Determination of the share of Pb replaced by Cd at which PbS (rock salt) attains a specified density

For PbS (rock salt), the share of Pb replaced by Cd is to be found at which the density equals 5.96 g/cm³ within 0.08 g/cm³. Runs are made with HSE06 in the unnamed code. No settings other than 0, 16.7, 50, 83.3 and 100 % are available for runs.

Starting at 83.3 %, the calculation yields 6.26 g/cm³. This is too high. Since one run does not show which direction to take, a second run is made at 50 %, giving 6.79 g/cm³. The change moved the value away from the target. A run on the other side, at 100 %, gives 5.92 g/cm³. The result agrees with the target, 5.96 g/cm³, to within the tolerance. The search is therefore stopped.